At which biaxial strain in the (0001) plane does the strain normal to the plane of Al2Ga5InSe8 (P3m1) come to 1.31 %, within 0.20 %? Calculations with PBE+D3(BJ), run in GPAW, are used to settle this. Calculations are limited to a fixed set of settings, namely -3, -1.5, +1.5 and +3 %.

At +3 %, the starting point, the result is −1.93 %. The value obtained so far is too low. Because a crystal that is stretched in a plane usually gets thinner across it, the search moves to −1.5 %, which gives 0.88 %. The direction of the last step was right but its size was too small, so −3 % is tried next and gives 1.72 %. Between −3 % and −1.5 %, two neighbouring settings, the result crosses the target of 1.31 %, although neither run lands within the tolerance. The workflow reports −3 % as the closest, with 1.72 %, and notes that interpolating linearly between the two results gives about −2.3 %.